### Search over pressure for a wanted change in volume per atom of MgFePbH6 (F-43m)

Which pressure gives MgFePbH6 (F-43m) a change in volume per atom of -4.9 % within 0.6 %? Runs with MACE-MPA-0 in MACE 0.3.16 answer this. Runs are possible only at 4, 8, 12 and 16 GPa.

At 12 GPa the value is -13.6 %. Too low. One run does not show which way to go, so a second run at 4 GPa: -5.3 %. The search is complete after two runs, as this result lies within tolerance.